Here I looked for the pressure that gives Mg2GeO4 (spinel) a minimum optical phonon frequency of 204 cm⁻¹, allowing a deviation of 1 cm⁻¹. All runs used PET-OMat-S in UPET 0.3.1. Since the calculations can only be done at 0, 3, 6 and 9 GPa, the question really comes down to which of these settings gets closest.

The first run, at 9 GPa, gives 209 cm⁻¹. Starting at an extreme setting has a useful consequence here: the value was too high, so every remaining candidate lies on the same side. The next run used 6 GPa and returned 204 cm⁻¹. This result is within the tolerance, which ends the search.